On the dependence of the volume per atom of KCdF3 (cubic perovskite) on pressure

At which pressure does the volume per atom of KCdF3 (cubic perovskite) reach 14.864 Å³, within 0.090 Å³? Calculations with LDA in the unnamed plane-wave code are used to answer this. Calculations are available at 0, 3, 6 and 12 GPa and at no other settings.

The search opens with a run at 0 GPa, which gives 15.949 Å³. So far the result is too high. It is known that pressure lowers the volume per atom, and this points the search toward 3 GPa. The value there is 15.372 Å³. A linear estimate from the last two results puts the target near 5.6 GPa. The closest setting that can be used is 6 GPa, where the result is 14.896 Å³. That is close enough to the target of 14.864 Å³, so no further run is needed.